# Search over biaxial strain in the (10-10) plane for a target density in Hf3Al3C5 (P6_3/mmc)

This report covers a search for the biaxial strain in the (10-10) plane that gives Hf3Al3C5 (P6_3/mmc) a density of 8.634 g/cm³ within 0.020 g/cm³, based on SevenNet-l3i5 calculations in SevenNet 0.13.0. Only -1, 0, +1 and +2 % are available as settings for the runs.

The first run, at 0 %, gives 8.508 g/cm³. Status: the value is too low. It is known that stretching a crystal usually lowers its density. Setting -1 % lies on the side this indicates, and its result is 8.629 g/cm³. This is within tolerance of the target, and the search ends.